Using pressure to adjust the lattice parameter c of ZrSiC2 (Cm)

The goal is a lattice parameter c of 5.57 Å for ZrSiC2 (Cm), with a tolerance of 0.01 Å. We vary the pressure and calculate each case with PET-OMat-S in UPET. Only a fixed set of settings can be run: 0, 1.5, 3 and 6 GPa.

A first calculation at 3 GPa gives 5.53 Å.

Here the result is too low. Since pressure usually shortens the lattice parameters, we can tell where to look rather than guess. The next run uses 0 GPa, and it yields 5.57 Å.

That is close enough to 5.57 Å, and we can stop here.